Calculations with rigid-ion Morse in LAMMPS are used to identify which of 12 crystals of space group P-4m2 that contain oxygen has a density of 6.233 g/cm³, within 0.100 g/cm³. The candidates are treated one at a time.

The following table gives the mean atomic mass of every candidate, which is known in advance.

```
candidate,mean atomic mass (u)
MgZnO2,30
GeSn3O8,46
GeSnO4,43
MgZn3O4,36
ZrGe3O8,36
SiGe3O8,31
ZrSi3O8,25
ZrTiO4,34
CaZn5O6,39
SiGeSn2O8,39
ZnCoO2,39
SiSn3O8,43
```

In earlier results for crystals of space group P-4m2 that contain oxygen, the mean atomic mass and the density mostly rise together: a higher mean atomic mass goes with a higher density. This is used to select candidates. A first calculation for SiSn3O8 yields 2.773 g/cm³. With the value too low, GeSn3O8 is chosen next for its higher mean atomic mass of 46 u. Its result is 6.168 g/cm³. This crystal is the one looked for, and no further candidates need to be examined.